For K2SnCl6 (Fm-3m), find the biaxial strain in the (001) plane at which the in-plane stress comes to 0.247 GPa within 0.050 GPa. Each run is a calculation with r2SCAN in GPAW 26.7.0. Runs can be done only at -2, -1, +1 and +2 %.

Starting at -1 %, the result is -0.269 GPa. So far the result is too low, and more stretching needs more tensile stress. This points to +2 % as the next setting. It gives 0.412 GPa. Drawing a straight line through the last two results puts the target at about +1.3 %, so +1 % is run next and gives 0.224 GPa. The search therefore ends here, after three runs, with a result close enough to 0.247 GPa.

Listed below, in order of execution, are the runs described so far.

| strain (%) | in-plane stress (GPa) |
|---|---|
| -1 | -0.269 |
| 2 | 0.412 |
| 1 | 0.224 |